Finding a crystal with a set mean nearest-neighbour distance among crystals that contain tantalum

The question is which of 16 crystals that contain tantalum has a mean nearest-neighbour distance of 2.0543 Å, within 0.0200 Å. I answer it by calculating the candidates one after another with CHGNet 0.3.0 in the chgnet package.

Here is the mean atomic mass of every candidate, known in advance.

```
candidate     structure  mean atomic mass (u)
LuTaO4             C2/c                  70.0
TaNb7N8            Pmm2                  59.0
TaCrO4           I4_1md                  49.5
Ta5NbC6            Pmmm                  89.1
TaVO5            Pmn2_1                  44.6
TaPb2BiO6        P4/mmm                  90.0
YTaO4              P2_1                  55.6
Ta4AlC3        P6_3/mmc                  98.4
TaWMo2Si8         I-4m2                  65.1
TaNbWMoN4          Pmm2                  76.2
TaNb3AsP3            Cm                  78.4
TaFeSb     half-Heusler                 119.5
Ba2TaIrO6        P4/mmm                  74.4
Ta2NbW2C5          R-3m                  88.3
Ta2NbSi6           C222                  69.3
Ta2NbO6           P-3m1                  61.2
```

Among crystals that contain tantalum, earlier results show that a higher mean atomic mass mostly goes with a larger mean nearest-neighbour distance. I let this guide which candidate to try. First I calculated TaNb3AsP3, and the mean nearest-neighbour distance is 2.5523 Å. The value is above the target. I therefore chose TaVO5, with its lower mean atomic mass of 44.6 u, and got 1.8064 Å. From a linear estimate over the last two runs, the mean atomic mass should be about 55.8 u. The closest remaining candidate is YTaO4 at 55.6 u, which gives 2.0450 Å. I therefore ended the search here, since this is the crystal I set out to find.